For MgCd2S3 (P3m1), the biaxial strain in the (0001) plane that gives a band gap of 2.545 eV within 0.007 eV is determined with HSE06@PBE, using GPAW 26.7.0. The geometries used here were obtained from an earlier relaxation with PBEsol. Calculations can be carried out at 0, +1.2, +2.4 and +3.6 % and at no other settings.

A first run is made at +2.4 % and gives 2.455 eV.
A second run at 0 % is needed, because the first value is too low and one run gives no direction. It yields 2.547 eV.
This is within the tolerance, and the search ends after two runs.